This section determines the strain along [1-100] under uniaxial stress for which NbRu3O8 (R-3) attains a mean nearest-neighbour distance of 1.985 Å, to within 0.001 Å, using GFN1-xTB calculations in tblite 0.8.0. Only the settings -3.6, -2.4, -1.2 and 0 % are available for the runs.

The first calculation, at −1.2 %, gives 1.976 Å. So far the value is too low. Since stretching a crystal usually moves its atoms apart, the next setting should lie on the side that corrects this, and 0 % was chosen. It gave 1.985 Å. This is within the tolerance, and the search ends here after two runs.